Calculations with PBEsol in the unnamed plane-wave code are used to find the pressure at which the product of resistivity and mean free path of Be (hcp) comes to 18.972 ×10⁻¹⁶ Ω m², within 0.030 ×10⁻¹⁶ Ω m². The choice of setting is confined to 0, 2.5, 5 and 10 GPa, as runs cannot be performed anywhere else.

A first run was made at 0 GPa, giving 19.309 ×10⁻¹⁶ Ω m². As the value from the first run, made at the edge of the available settings, was too high, only settings on one side are left to be considered. The run with 5 GPa gives 18.971 ×10⁻¹⁶ Ω m². The value is accepted, since it falls within the tolerance of the target. The search ends after two runs. The setting that would give exactly 18.972 ×10⁻¹⁶ Ω m² is estimated at about 4.99 GPa by interpolation between the runs.